This section describes how I searched for the share of Si replaced by Sn at which the lattice parameter c of SiGe (wurtzite) equals 7.21 Å within 0.03 Å, with calculations at the PBE level in the unnamed code. Only 0, 33.3, 66.7, 83.3 and 100 % can be used as settings.

Starting at 66.7 %, I obtain 6.96 Å.

The result falls short of the target, but from one run I cannot tell whether to increase or decrease the setting. A second run at 83.3 % gives 7.08 Å.

The change was in the right direction but too small. Going further, to 100 %, gives 7.20 Å.

This meets the target: at 100 %, the value is 7.20 Å.